To find the biaxial strain in the (0001) plane at which the band gap of Ga3InO6 (R3) is 2.13 eV, within 0.01 eV, I ran a series of calculations with PBEsol+D3(BJ) in SIESTA. The crystal structures themselves had been relaxed beforehand with PBEsol. The settings open to us are -2.4, -1.6, -0.8 and 0 %, and no other values can be run.

I started at 0 % and got 2.04 eV. Since the starting run sat at the extreme end of the range and its result was already too low, the search could only move the other way. I tried -1.6 % next and got 2.22 eV. On a straight line through the previous two points the target falls at about -0.80 %. Taking the nearest setting, -0.8 %, gave 2.14 eV. Since this lies within the tolerance, the search was complete after three runs.